The aim here is to find the strain along [0001] under uniaxial stress that gives TaSi3C4 (P3m1) a transverse strain of -0.17 %, within 0.03 %. All runs use GFN1-xTB, in tblite 0.8.0. The calculations cover only the settings -1.6, -0.8, +0.8 and +1.6 %.

The first run, at -1.6 %, gives 0.37 %. The next run uses -0.8 % and gives 0.18 %. This choice follows from the last result, which was too high, and from the fact that a crystal that is stretched in one direction usually shrinks across it.

A straight line through the last two runs reaches the target at about +0.67 %. The nearest setting available is +0.8 %. It gives -0.16 %. With this, the target is reached. Three runs were needed in total.

The table that follows summarises the runs. Their order is the order of calculation.

```
strain (%)  transverse strain (%)
-1.6                         0.37
-0.8                         0.18
0.8                         -0.16
```